Target: an effective hole mass of 0.92 mₑ for Pt4SeS7 (single layer), within 0.01 mₑ. The biaxial strain in its plane is varied, and each run is calculated with r2SCAN in VASP 6.6.1. The available settings are limited to 0, +0.5, +1 and +2 %.

The run at +1 % comes first and gives 0.78 mₑ. The value is too low. With a single run the direction is unclear, so a second run is made at +0.5 %. It gives 0.75 mₑ.

The result moved away from the target, so the next run is at +2 %, on the other side, giving 0.92 mₑ. The result is within tolerance, which ends the search after three runs.

Summary of all runs in order of execution:

```json
[
  {"strain (%)": 1, "hole mass (mₑ)": 0.78},
  {"strain (%)": 0.5, "hole mass (mₑ)": 0.75},
  {"strain (%)": 2, "hole mass (mₑ)": 0.92}
]
```